The aim is to identify the biaxial strain in the (0001) plane for which Se (P3_121) exhibits a minimum direct gap of 0.616 eV within 0.020 eV. The calculations employ PBE+D3(BJ) as implemented in VASP. Calculations could be carried out only at -2, -1, 0, +1 and +2 %.

The first run, at 0 %, gives 0.505 eV. Because the value is too low and one run alone does not reveal which way to proceed, a second calculation at −1 % is carried out. It returns 0.402 eV.

A linear estimate from the last two runs gives about +1.1 %. The nearest setting that can be used is +1 %, yielding 0.606 eV. This falls within the tolerance, and the search is accordingly concluded.